Among 10 crystals that contain aluminium, one with a minimum direct gap of 0.8 eV is sought. The tolerance is 0.2 eV. Calculations use MS2 in GPAW 26.7.0 and cover one candidate per run.

For each candidate, the mean nearest-neighbour distance was calculated earlier. The table below collects these values.

| candidate | mean nearest-neighbour distance (Å) |
|---|---|
| AlN (wurtzite) | 1.8916 |
| ScAlGaN3 (I4mm) | 2.0397 |
| YScAl2N4 (P4mm) | 1.9951 |
| AlN (zinc blende) | 1.8958 |
| LiZrAlPd (F-43m) | 2.7389 |
| Al2GaP3 (I-4m2) | 2.3697 |
| Al2GaSbP2 (P3m1) | 2.4168 |
| AlBAs2 (P-4m2) | 2.2168 |
| GaAlSb2 (P-4m2) | 2.6536 |
| BaAlGeH (P3m1) | 2.1499 |

Guide for the search: earlier results for crystals that contain aluminium. In these, the minimum direct gap is mostly smaller where the mean nearest-neighbour distance is larger.

The search starts with BaAlGeH. The calculated minimum direct gap is 1.3 eV.

Too high. The next pick is AlBAs2, whose mean nearest-neighbour distance is larger, at 2.2168 Å. It gives 1.1 eV.

A linear estimate from the last two results gives a mean nearest-neighbour distance of about 2.3172 Å. The closest remaining candidate is Al2GaP3, with 2.3697 Å. Its result is 2.3 eV.

The rule of thumb fails for Al2GaP3. Its result lies further from the target. Other factors besides the mean nearest-neighbour distance matter. Since the value is too high, GaAlSb2 follows. Its mean nearest-neighbour distance of 2.6536 Å is larger. The calculation gives 0.9 eV.

The condition is fulfilled by this crystal. No further candidates are examined.